### Identification of a crystal with a given electron affinity among sheets that contain sulfur

Among 10 sheets that contain sulfur, one with an electron affinity of 5.655 eV, within 0.060 eV, was sought. The electron affinity was calculated for one candidate at a time with GPAW at the LDA level. All structures had been relaxed previously, using r2SCAN+D3(BJ). The band gap of each candidate is known from earlier calculations and is listed below.

```
candidate,form,band gap (eV)
WMo3S8,single layer,1.68
Hf3Se5S,2 layers,0.54
BiSbS2I2,2 layers,1.49
HfSn2Se5S,2 layers,0.28
HfTiSe2S2,single layer,0.00
W2TeS3,2 layers,0.86
HfTiS4,2 layers,0.38
ZnPS3,2 layers,1.96
Zr2Se3S,2 layers,0.34
HfS2,2 layers,1.08
```

In earlier results for sheets that contain sulfur, candidates with a larger band gap mostly showed a smaller electron affinity. The search is directed accordingly. A first calculation for ZnPS3 gave 4.227 eV. The value falls short of the target. Accordingly, W2TeS3, whose band gap is smaller at 0.86 eV, was calculated next and yielded 3.660 eV. Against expectation, the value for W2TeS3 lies further from the target. Evidently the band gap does not determine the outcome alone. The search was continued. A result below the target was obtained, so HfTiSe2S2 was selected, having a smaller band gap of 0.00 eV. The calculation gave 5.687 eV. The target of 5.655 eV is thus met within the tolerance, and the search is concluded after three runs.